Among 9 crystals of space group Pmm2 that contain germanium, I looked for one with a formation energy of -1.0589 eV/atom to within 0.0500 eV/atom, running PBEsol in the unnamed code on one candidate after the other.

The mean nearest-neighbour distance of each candidate is already known from earlier calculations:

<table>
<tr><th>candidate</th><th>mean nearest-neighbour distance (Å)</th></tr>
<tr><td>ZrWSiGe</td><td>2.5667</td></tr>
<tr><td>Ni2SiGe</td><td>2.3368</td></tr>
<tr><td>CdAg5Ge2</td><td>2.8379</td></tr>
<tr><td>TiWSiGe</td><td>2.6066</td></tr>
<tr><td>Ni3Ir5Ge4</td><td>2.4512</td></tr>
<tr><td>Zn6GeSn</td><td>2.6167</td></tr>
<tr><td>Hf2TiGeO8</td><td>1.9566</td></tr>
<tr><td>NbGe2Sn</td><td>2.6231</td></tr>
<tr><td>Ge7Pb</td><td>2.4936</td></tr>
</table>

For crystals of space group Pmm2 that contain germanium, earlier results link a larger mean nearest-neighbour distance to a higher formation energy in most cases. This is used to pick the next candidate. First up is NbGe2Sn. Its formation energy comes out at 0.4149 eV/atom. Too high. The next candidate is Ni2SiGe, whose mean nearest-neighbour distance is smaller at 2.3368 Å, and it gives -0.3857 eV/atom. That is too high, so the next pick has a smaller mean nearest-neighbour distance: Hf2TiGeO8, with 1.9566 Å. It gives -2.8168 eV/atom. After three runs, the search ends without a match. Going by the results so far and the rule that guided the search, the crystal we want should have a mean nearest-neighbour distance between 1.9566 Å and 2.3368 Å, but none of the untried candidates falls in that window. The closest result was that of Ni2SiGe, at -0.3857 eV/atom.